For SiSn (rock salt), the biaxial strain in the (001) plane is varied until the volume per atom is within 0.070 Å³ of 23.243 Å³. All runs use PBE in SIESTA. The data set contains runs at -1.5, -0.75, 0, +0.75 and +1.5 % and at no other settings.

The search starts at +1.5 %, which gives 23.587 Å³. +0.75 % is chosen next. The value so far is too high, and stretching a crystal usually gives it more volume. The run with +0.75 % gives 23.263 Å³. This is within the tolerance, and the search ends.